The task is to find the isotropic strain at which TiAl (P4/mmm) has a pressure of −8.3 GPa, within 2.0 GPa. Each trial is an r2SCAN calculation in the unnamed plane-wave code. The settings at which a run can be made are -1.89, -0.36, +0.81, +1.07 and +5.2 %, and none besides.

The first run, at +0.81 %, gives −2.8 GPa.

As the current value is too high and compressing the lattice raises the pressure, the search moves to +1.07 %. This gives −3.6 GPa.

Not far enough yet, although the direction is right. A run further on, at +5.2 %, returns −13.6 GPa.

The target of −8.3 GPa lies between the results for +1.07 % and +5.2 %, which are neighbouring settings, but neither result is within the tolerance. The closer of the two is +1.07 %, with −3.6 GPa. A straight line between the two results reaches the target at about +3.01 %.